For Li2TaCo3O8 (R-3m), the strain along [0001] under uniaxial stress is varied until the transverse strain comes to −0.23 %, within 0.05 %. The calculations use PBEsol in VASP. The available settings are -2, -1, +1 and +2 %, and runs at any other setting are not possible.

Run 1, at −1 %: 0.25 %.

Because a crystal that is stretched in one direction usually shrinks across it, a value that is too high calls for a move toward +1 %. That run gives −0.25 %. That meets the target of −0.23 %. Search complete.